Here is a search problem. For AlIn2Cu3O6 (C2/m), at which pressure does the lattice parameter a come to 11.616 Å within 0.010 Å? The runs use SevenNet-0 in SevenNet 0.13.0. For this exercise, a calculation can be done at 0, 3, 6 and 12 GPa, but not in between or beyond these values.

As a starting point we take 0 GPa, which gives 11.703 Å. With the result too high, we use a piece of physics: pressure usually shortens the lattice parameters. That puts the next setting at 3 GPa, and the calculation gives 11.663 Å.

The last two runs define a straight line that meets the target at around 6.5 GPa. At 6 GPa, the closest setting, we get 11.617 Å. This meets the target of 11.616 Å within the tolerance, which took three runs in all.